Exercise: at which biaxial strain in the (010) plane does the volume per atom of Ge2SnSe3 (C2/m) reach 24.70 Å³, within 0.04 Å³? Calculations with PBE in the unnamed code answer this. The available settings are limited to 0, +0.75, +1.5 and +2.25 %.

Start at 0 %: the result is 24.44 Å³. With the value too low and given that stretching a crystal usually gives it more volume, the search moves to +1.5 %. Result: 24.99 Å³. A linear estimate gives about +0.71 %. The nearest setting that can be run is +0.75 %. It gives 24.71 Å³. The result meets the target 24.70 Å³ within the tolerance, so no further run is needed.